Crystals that contain thallium: screening for a target minimum direct gap

Target for this search: a minimum direct gap of 1.75 eV, within 0.10 eV, among 11 crystals that contain thallium. The candidates are calculated one by one with WC in GPAW. The geometries were not relaxed in these calculations but taken from an earlier relaxation with r2SCAN.

The candidates and their known values of the mean atomic mass are listed below.

| candidate | mean atomic mass (u) |
|---|---|
| InTlSe2 (R3m) | 119.3 |
| GaTlSe2 (I4/mcm) | 108.0 |
| YTlS2 (R-3m) | 89.4 |
| CsTlICl (P4mm) | 124.9 |
| Ba2TlPCl2 (P-6m2) | 96.8 |
| CsScTl2F6 (I4/m) | 70.1 |
| InTlSe2 (I4/mcm) | 119.3 |
| InTlTe2 (I4/mcm) | 143.6 |
| Tl2SnBr6 (Fm-3m) | 111.9 |
| Tl2SnF6 (Fm-3m) | 71.3 |
| Tl2SnCl6 (Fm-3m) | 82.2 |

Among crystals that contain thallium, a higher mean atomic mass has in earlier results mostly gone with a smaller minimum direct gap, and the selection is made accordingly. The search began with InTlSe2 (I4/mcm). Its minimum direct gap came out as 0.53 eV. The value lies below the target. The next calculation was for Ba2TlPCl2, which has a lower mean atomic mass (96.8 u), and the result was 0.61 eV. Too low. Following the rule of thumb, Tl2SnCl6 was chosen next for its lower mean atomic mass of 82.2 u, and it gave 2.41 eV. A linear estimate from the last two results placed the target at a mean atomic mass of about 87.6 u. The nearest candidate left was YTlS2 (89.4 u), which gave 2.35 eV. The search ends here without a match. On the results so far and the rule that guided the search, the wanted crystal should have a mean atomic mass between 89.4 u and 96.8 u, yet none of the untried candidates falls in that range. The closest result was that of YTlS2, at 2.35 eV.